The aim is a density of 5.219 g/cm³ for CrSi2 (P6_422), within 0.009 g/cm³, by changing the biaxial strain in the (0001) plane. Each setting was calculated with PBE, using VASP. Since the calculations can only be done at -2.25, -1.5, -0.75 and 0 %, the question really comes down to which of these settings gets closest.

The first run, at 0 %, gives 5.041 g/cm³. The current result is too low, and stretching a crystal usually lowers its density. Putting those two together, the next setting to try was -0.75 %. It gave 5.098 g/cm³. Drawing a straight line through the last two results puts the target at roughly -2.34 %. The closest setting I could use is -2.25 %, and it gives 5.213 g/cm³. This result is within the tolerance, which ends the search.

Here are the same runs again as a table, in the order they were done.

```
strain (%)  density (g/cm³)
0                     5.041
-0.75                 5.098
-2.25                 5.213
```